**Crystals that contain niobium: looking for a given formation energy**

The task is to find which of 10 crystals that contain niobium has a formation energy of −2.4977 eV/atom, within 0.1000 eV/atom. We calculate the formation energy for one candidate at a time with SevenNet-0 in SevenNet. We already know the mean atomic mass of all candidates. Here it is:

<table>
<tr><th>candidate</th><th>structure</th><th>mean atomic mass (u)</th></tr>
<tr><td>NbSbO5</td><td>Cmc2_1</td><td>42</td></tr>
<tr><td>TaNb3Co12</td><td>Pmm2</td><td>73</td></tr>
<tr><td>LaY5Nb2O14</td><td>C2/m</td><td>45</td></tr>
<tr><td>KNaTaNbO6</td><td>Pmmm</td><td>43</td></tr>
<tr><td>TaNb3Mo2</td><td>P-3m1</td><td>109</td></tr>
<tr><td>TiNbWN3</td><td>P3m1</td><td>61</td></tr>
<tr><td>BaNbO3</td><td>cubic perovskite</td><td>56</td></tr>
<tr><td>Li2TaNbO6</td><td>I4mm</td><td>38</td></tr>
<tr><td>NbSbS4</td><td>Cmmm</td><td>57</td></tr>
<tr><td>Nb2Fe3Mo</td><td>R-3m</td><td>75</td></tr>
</table>

For crystals that contain niobium, earlier results suggest that the mean atomic mass and the formation energy rise together: a higher mean atomic mass mostly means a higher formation energy. The choice of candidate follows this rule.

We start with TaNb3Mo2, which gives −0.1845 eV/atom.

We are above the target. The next crystal, TaNb3Co12, has a lower mean atomic mass (73 u) and gives −0.1926 eV/atom.

That is too high, so we move to a crystal with a lower mean atomic mass: Li2TaNbO6, at 38 u. It gives −2.5579 eV/atom.

Li2TaNbO6, with −2.5579 eV/atom, meets the target of −2.4977 eV/atom. That took three runs.